At which biaxial strain in the (001) plane does the volume per atom of BaSrFeBiO6 (F-43m) equal 14.4 Å³, within 0.1 Å³? PBEsol calculations in VASP are used to answer this. Runs are available at 0, +1.2, +2.4 and +3.6 % and at no intermediate or further settings.

At 0 %, the first calculation gives 13.7 Å³. Because stretching a crystal usually gives it more volume, a value that is too low indicates which side to search. The next setting was +2.4 %, and the result was 14.2 Å³.

From the last two runs, a linear estimate gives roughly +3.4 %. The next run is therefore at +3.6 %, the nearest possible setting, and gives 14.4 Å³. This is within the tolerance, so the search ends after three runs.